Using PET-OMat-S in UPET, I searched 9 crystals that contain carbon for an estimated Vickers hardness of 11.8 GPa, within 0.6 GPa, one calculation at a time. Here is the mean nearest-neighbour distance of each candidate, as found in earlier calculations.

```
candidate    structure  mean nearest-neighbour distance (Å)
Si3SnC4          P-43m                                 1.95
Ge4SnC            P3m1                                 2.29
Si3C             P-4m2                                 2.07
Si7Ge4C3           R3m                                 2.11
Si3Ge3Sn2C2         Cm                                 2.14
Si3C              Cmcm                                 1.94
Si5SnC6             Cm                                 1.91
SiC3             P-4m2                                 1.70
Si4SnC5            I-4                                 1.92
```

Earlier results offer a useful hint for crystals that contain carbon. Those with a larger mean nearest-neighbour distance mostly have a lower estimated Vickers hardness, so I chose with that in mind. I began with SiC3 and got 37.0 GPa. The value is too high, so the next candidate has a larger mean nearest-neighbour distance: Si7Ge4C3, at 2.11 Å, giving 7.8 GPa. By a straight line through the last two points, the target should lie at a mean nearest-neighbour distance near 2.05 Å. I chose Si3C (P-4m2) (2.07 Å) and got 11.4 GPa. This is the crystal I was looking for, and the search ends after three runs.